We want to find, among 13 sulfur-doped crystals, one with a maximum gap near the Fermi level of 2.72 eV give or take 0.10 eV. Each candidate is calculated in turn using the unnamed plane-wave code with HSE06. Each candidate's change in volume per atom is known from previous calculations and is listed below.

| candidate | crystal structure | defect | change in volume (%) |
|---|---|---|---|
| BiSeO | I4/mmm | S-doped, cell of 30 atoms | -0.819 |
| Mg2GeO4 | spinel | S-doped, cell of 56 atoms | 2.696 |
| InCuTe2 | I-42d | S-doped, cell of 32 atoms | -2.075 |
| CaTiGeO5 | C2/c | S-doped, cell of 32 atoms | 4.516 |
| TaBiO4 | P-1 | S-doped, cell of 24 atoms | 4.054 |
| NbInO4 | P2/c | S-doped, cell of 24 atoms | 5.088 |
| SrZrO3 | Pnma | S-doped, cell of 40 atoms | 2.753 |
| LuVO4 | I4_1/amd | S-doped, cell of 36 atoms | 3.104 |
| Li7TaO6 | R3 | S-doped, cell of 56 atoms | 3.470 |
| CdTe | wurtzite | S-doped, cell of 36 atoms | -1.763 |
| YCuO2 | R-3m | S-doped, cell of 52 atoms | 1.768 |
| Ta2O5 | Cmmm | S-doped, cell of 42 atoms | 0.366 |
| Ba2LaRuO6 | P-1 | S-doped, cell of 40 atoms | 2.309 |

In earlier results for sulfur-doped crystals, the maximum gap near the Fermi level was mostly larger where the change in volume per atom was larger. We use that to pick the next candidate.

First up is S-doped Li7TaO6. The calculation gives a maximum gap near the Fermi level of 5.12 eV. Too high, so we pick a candidate with a smaller change in volume per atom. S-doped BiSeO has -0.819 % and gives 1.08 eV. A linear estimate from the last two results points to a change in volume per atom of roughly 0.922 %. We take S-doped Ta2O5, at 0.366 % the nearest one left, and obtain 2.79 eV. This is the crystal we were looking for, and the search ends here.